Using PBE in the unnamed code, we search for the share of Ge replaced by Sn that gives SiGe3O8 (P2/m) a Poisson's ratio of 0.239, within 0.002. The settings available for the runs were 0, 33.3, 66.7 and 100 %, and no others.

We start at 100 %, which gives 0.288. Because the starting setting was already at the edge of the range, a result that is too high leaves the search with only one direction to move in. Trying 66.7 % next gives 0.273.

Still short of the target after a step in the right direction, we move on to 0 % and get 0.238. Since the result now agrees with the target within the tolerance, no further runs are needed. From interpolation between the runs, exactly 0.239 corresponds to roughly 1.9 %.